# Locating a wanted elastic constant C44 among crystals of the Cu3Au type that contain zinc

One candidate at a time, calculations with PBEsol in GPAW determine the elastic constant C44 until one of 8 crystals of the Cu3Au type that contain zinc gives 85.8 GPa within 1.0 GPa. The following table gives the formation energy of each candidate from earlier calculations.

```
candidate  formation energy (eV/atom)
TiZn3                         -0.2077
VZn3                          -0.0709
NbZn3                         -0.1776
MnZn3                         -0.0118
Ti3Zn                         -0.1272
ZnPt3                         -0.3172
Zn3Sn                          0.1319
ZrZn3                         -0.2665
```

Earlier results for crystals of the Cu3Au type that contain zinc show that those with a higher formation energy mostly have a lower elastic constant C44. This guides the choice of candidates. Ti3Zn comes first and gives 69.4 GPa. The result falls short of the target. The search moves to a lower formation energy and takes TiZn3 (-0.2077 eV/atom), which gives 85.9 GPa. This crystal meets the target of 85.8 GPa, so no further candidate follows.